The goal is an effective electron mass of 0.50 mₑ, within 0.03 mₑ. We test 10 crystals of space group C2 one by one, using r2SCAN in VASP.

The table lists the band gap of each candidate, taken from earlier calculations.

| candidate | band gap (eV) |
|---|---|
| Si4Se7S | 2.9 |
| Ba3CaPd2O6 | 0.7 |
| SiGe2SnO8 | 3.6 |
| Si2GeCO8 | 5.4 |
| Ge4Se7S | 2.0 |
| Ta2Pb3O8 | 3.5 |
| AlIn3Cu2Au2Te8 | 0.3 |
| Sn4Se7S | 1.8 |
| Sn2TeS3 | 1.8 |
| Mg2Ag4GeSnSe8 | 0.8 |

Earlier results for crystals of space group C2 show that a larger band gap mostly goes with a larger effective electron mass. This guides the choice. First, Sn2TeS3: the effective electron mass is 0.35 mₑ. Since the value is too low, we try Si4Se7S. Its band gap of 2.9 eV is larger. The result is 0.51 mₑ. It meets the target within the tolerance. The search ends after two runs.